Here, 14 films that contain copper are candidates, and the task is to find one whose surface energy is 1.795 J/m², within 0.030 J/m². Surface energy is calculated for each in turn with EAM in LAMMPS.

For the candidates, earlier calculations provide the mean nearest-neighbour distance listed here.

```
candidate       crystal structure    film  mean nearest-neighbour distance (Å)
Ti2AlCu(001)               P2_1/m  22.5 Å                               2.6619
Zr2Cu(110)                   C2/m  12.0 Å                               2.7752
CoCu2Ag(110)               P4/mmm   3.8 Å                               2.5133
TiCu2Mo(010)               Pmn2_1   9.6 Å                               2.5784
CoNi2Cu(110)                 P4mm   7.1 Å                               2.4842
CuAu2Pt3(100)                C2/m  17.0 Å                               2.6654
Fe2NiCu(110)               P4/mmm   3.6 Å                               2.4898
Al2CuAg(11-20)                R3m   7.2 Å                               2.6606
CoNiCu(110)                  I4mm   7.1 Å                               2.4846
Ni2Cu5(001)                  C2/m  14.9 Å                               2.5175
AlCu(11-20)                  R-3m   8.3 Å                               2.5700
Co3NiCu2(100)                C2/m   4.1 Å                               2.4741
Al7Cu(110)                   Pmmm   9.1 Å                               2.7563
Al4Cu(001)                   Immm   7.0 Å                               2.6645
```

Among films that contain copper, a larger mean nearest-neighbour distance has mostly gone with a lower surface energy in earlier results. The search uses this as a guide. First, CoNi2Cu(110) is calculated, giving 1.828 J/m². Too high. Next comes Fe2NiCu(110), whose mean nearest-neighbour distance is larger at 2.4898 Å, and it gives 1.624 J/m². Too low. Next comes CoNiCu(110), whose mean nearest-neighbour distance is smaller at 2.4846 Å, and it gives 1.815 J/m². This is within the tolerance of the target, so this crystal is the one sought.